Among 12 crystals of three elements, we look for one whose formation energy comes to -0.84 eV/atom, allowing 0.04 eV/atom either way. We calculate the formation energy with r2SCAN+D3(BJ)-ATM+SOC in the unnamed code, one crystal at a time.

Before we begin, it helps to look at the volume per atom of each candidate. The values come from earlier calculations and are shown below.

```
candidate,volume per atom (Å³)
MoSn3S8 (P-6m2),21.57
PtSn3S8 (P-3m1),22.11
Ta2NbN3 (R32),10.74
Ti4CN2 (I-4m2),10.91
YCdGe (P6_3/mmc),21.85
InB5N6 (P3m1),10.69
Pt3SnS8 (P-3m1),20.16
ScB5N6 (P3m1),10.59
YMgGe (P6_3/mmc),21.25
Hf4CN2 (I-4m2),13.45
LiYGe (P6_3mc),19.75
Zn5CdTe6 (P31m),29.20
```

Let us use what is already known about crystals of three elements. For these crystals, earlier results show that a larger volume per atom mostly comes with a higher formation energy, and this helps us decide which candidate to try. We begin the search with Hf4CN2. The result is -1.44 eV/atom. Too low, so next comes YCdGe with a larger volume per atom of 21.85 Å³, giving -0.54 eV/atom. Joining the last two results with a straight line points to a volume per atom near 19.05 Å³. We choose LiYGe, whose volume per atom of 19.75 Å³ is closest, and get -0.84 eV/atom. LiYGe meets the target with -0.84 eV/atom. The search took three runs.